## Which of the sheets that contain germanium has the wanted electron affinity

I want to find, among 9 sheets that contain germanium, one with an electron affinity of 4.6 eV within 0.1 eV. Each candidate is calculated separately with rev-vdW-DF2 in VASP. I start from the mean nearest-neighbour distances found in earlier calculations, listed here for each candidate.

| candidate | form | mean nearest-neighbour distance (Å) |
|---|---|---|
| GeSiO3 | single layer | 1.8268 |
| GeSnSb4Te8 | single layer | 3.0181 |
| Ge2PBr | 2 layers | 2.5005 |
| Ge3SnSe4 | 2 layers | 2.5941 |
| Sc2Ge2Se5 | single layer | 2.7201 |
| Ge2Sb2Se5 | 2 layers | 2.8103 |
| GeSnO2 | single layer | 2.0145 |
| MnGeP2Se6 | 2 layers | 2.3355 |
| Ge3Sb2O9 | single layer | 1.7908 |

Earlier results for sheets that contain germanium show that those with a larger mean nearest-neighbour distance mostly have a larger electron affinity. I use this to choose the next candidate.

1. For Sc2Ge2Se5, my first candidate, I obtain 5.1 eV.
2. The result is above the target. Next I try Ge2PBr, whose mean nearest-neighbour distance is smaller (2.5005 Å), and obtain 4.5 eV.

With this I have found the crystal for the target of 4.6 eV after two runs.